I look for the pressure at which the change in volume per atom of Cr2AsP (P-6m2) comes to −2.903 %, within 0.200 %, using PBE in VASP. My calculations cover 1.5, 3, 4.5 and 6 GPa and nothing else.

The first run, at 6 GPa, gives −5.297 %.

The first run uses the setting at one end of the range and gives a value that is too low. Only settings on one side remain, so 3 GPa comes next. It gives −2.783 %. This result is within the tolerance, which ends the search after two runs.